This search finds the thickness of a film with (110) faces for which BP (zinc blende) reaches an ionisation energy of 5.97 eV, with a tolerance of 0.01 eV. Runs use HSE06@PBE in GPAW. Geometries come from an earlier relaxation with PBEsol. Runs are possible only at 6.4, 8, 9.6 and 11.2 Å.

The search begins at 9.6 Å, with a result of 6.01 eV. This is too high, and one run does not show which direction lowers it. A second run at 11.2 Å gives 5.97 eV. The target is met within the tolerance, which ends the search.